At what strain along [001] under uniaxial stress does the volume per atom of TaFePb2O6 (Pmm2) reach 12.636 Å³, to within 0.010 Å³? We answer this with calculations using PBEsol in SIESTA. The settings at which a run can be made are -1, 0, +1 and +2 %, and none besides.

At 0 % the calculation gives 12.563 Å³. It is known that stretching a crystal usually gives it more volume. With the present result too low, that points us towards +1 %, and the calculation there gives 12.630 Å³. This lies within the tolerance, so we are finished after two runs.